At which pressure does the lattice parameter a of SiO2 (I-42d) equal 4.3725 Å, within 0.0300 Å? The question is answered by PBEsol calculations in VASP. Results may be obtained at 0, 2, 4 and 8 GPa, but not at intermediate or other settings.

A first calculation at 0 GPa gives a value of 5.0024 Å. At this stage the result was too high. It is known that pressure usually shortens the lattice parameters. Accordingly, the search moved to 2 GPa, where the calculated value was 4.8042 Å. Drawing a straight line through the two latest results gives about 6.4 GPa for the target. The run is made at 8 GPa, the nearest available setting, and yields 4.3563 Å. As this is within the tolerance of the target value, no further runs were made. The search required three runs.